The mean nearest-neighbour distance of ZrHf2NbN4 (P2/m) is to be brought to 2.262 Å, within 0.002 Å, by adjusting the biaxial strain in the (001) plane. All runs use PBE in CP2K. Only the settings -2.4, -1.2, 0, +1.2 and +2.4 % are accessible to the calculations.

Starting at 0 %, the value obtained is 2.240 Å. At this stage the result is too low. It is known that stretching a crystal usually moves its atoms apart. The search therefore moves to +2.4 %, where the value is 2.262 Å. This meets the target within the tolerance. The search concludes after two runs.